## Screening films that contain scandium for a target band gap

Sought is the one among 9 films that contain scandium whose band gap equals 1.94 eV within 0.10 eV. Each candidate is calculated in turn with PBE using the unnamed plane-wave code. Earlier calculations give the following values of mean nearest-neighbour distance for the candidates.

| candidate | crystal structure | film | mean nearest-neighbour distance (Å) |
|---|---|---|---|
| Sc2VN3(10-10) | P-3m1 | 10.7 Å | 2.06 |
| Sc2TaNbO8(010) | Cmmm | 10.4 Å | 1.98 |
| ScAlMgO4(11-20) | R3m | 4.9 Å | 1.91 |
| ScNb2VB4(010) | Amm2 | 6.6 Å | 2.04 |
| ScAg2(110) | I4/mmm | 10.1 Å | 2.90 |
| Sc2Nb2AgAu(010) | Cm | 7.6 Å | 2.75 |
| ScAlN2(001) | – | 9 Å, Al at the surface | 2.07 |
| ScGaIn2N4(11-20) | – | 7 Å, Ga at the surface | 1.99 |
| Sc2O3(0001) | R-3c | 9.6 Å | 2.03 |

Earlier results for films that contain scandium show that those with a larger mean nearest-neighbour distance mostly have a smaller band gap. This guides the choice of candidates. The search begins with Sc2VN3(10-10), which gives 0.00 eV. Since the result is too low, the next candidate has a smaller mean nearest-neighbour distance. ScAlMgO4(11-20), with 1.91 Å, gives 3.30 eV. Next is Sc2TaNbO8(010), with a mean nearest-neighbour distance of 1.98 Å, closest among the remaining candidates to the estimate of 1.97 Å from a straight line through the last two results. It gives 2.00 eV. That is close enough to 1.94 eV, so the search stops after three runs.